Aim: find which of 12 crystals of space group R-3m that contain nitrogen reaches a mean nearest-neighbour distance of 2.23 Å, give or take 0.02 Å. Method PBEsol, program VASP 6.6.1, one crystal at a time. For all candidates the mean atomic mass is known beforehand, as listed here:

<table>
<tr><th>candidate</th><th>mean atomic mass (u)</th></tr>
<tr><td>Zr5CN4</td><td>52.42</td></tr>
<tr><td>Si5PbN8</td><td>32.83</td></tr>
<tr><td>Zr3Sn3N8</td><td>52.99</td></tr>
<tr><td>Hf5CN4</td><td>96.05</td></tr>
<tr><td>Mn2NF</td><td>35.72</td></tr>
<tr><td>Hf4MoN5</td><td>87.99</td></tr>
<tr><td>TaNb2VN4</td><td>59.22</td></tr>
<tr><td>VMoN2</td><td>43.73</td></tr>
<tr><td>CdCN2</td><td>38.11</td></tr>
<tr><td>Y6ScInN8</td><td>50.33</td></tr>
<tr><td>Ti5CN4</td><td>30.74</td></tr>
<tr><td>V2N</td><td>38.63</td></tr>
</table>

My choice follows earlier results for crystals of space group R-3m that contain nitrogen, in which a higher mean atomic mass mostly came with a larger mean nearest-neighbour distance. I start with VMoN2: 2.07 Å. Too low, so next a crystal with a higher mean atomic mass: Zr3Sn3N8, at 52.99 u. It gives 2.11 Å. The linear estimate from the last two results is a mean atomic mass of roughly 80.77 u. The closest remaining candidate is Hf4MoN5, at 87.99 u. Result: 2.22 Å. It matches 2.23 Å within the tolerance, so this is the crystal I wanted.